For LiInO (P4/mmm), I searched for the pressure that gives a lattice parameter a of 2.9401 Å within 0.0060 Å, using PBEsol in VASP. There are no runs outside 0, 2.5, 5, 7.5 and 10 GPa, so intermediate settings cannot be checked.

The initial calculation at 0 GPa gives 2.9831 Å.

The value so far is too high. Since pressure usually shortens the lattice parameters, the next setting to try is 2.5 GPa, which gives 2.9439 Å. That is within the tolerance of the target, so the search stops here after two runs.